At which thickness of a film with (100) faces does the net spin moment per atom of CoRh (C2/m) reach 1.143 μB, within 0.006 μB? This section answers the question with PBEsol calculations in VASP 6.6.1. Calculations are available only at 4.2, 8.3, 12.5 and 16.6 Å.

At 4.2 Å, the starting point, the value is 1.312 μB. A value that is too high at the extreme setting of the range leaves only one direction open. The search continued with 12.5 Å and obtained 1.142 μB. This lies within the tolerance, and the search ends after two runs.